Tuning the lattice parameter b of GaNi2Cu2Ag3 (Pmmm) by pressure

At what pressure would the lattice parameter b of GaNi2Cu2Ag3 (Pmmm) reach 3.950 Å, within 0.005 Å? Calculations with PBE in VASP 6.6.1 were used to find out. Only a fixed set of settings was available for the simulations: 0, 3, 6, 9 and 12 GPa.

The initial run was made at 0 GPa and gave 4.055 Å.

With the current value too high, the search drew on a basic fact: pressure usually shortens the lattice parameters. Following it, the next run was made at 6 GPa and gave 3.987 Å.

A linear estimate from the last two runs put the target near 9.3 GPa, so the run was made at 9 GPa, the closest setting available. It gave 3.960 Å.

The change was in the right direction but too small, so 12 GPa was tried next and gave 3.935 Å.

In the end the target of 3.950 Å was bracketed but not met. The results for the neighbouring settings 9 GPa and 12 GPa both fell outside the tolerance, with 9 GPa nearer at 3.960 Å. Joining them with a straight line gave an estimate of about 10.2 GPa for the point where the target would be reached.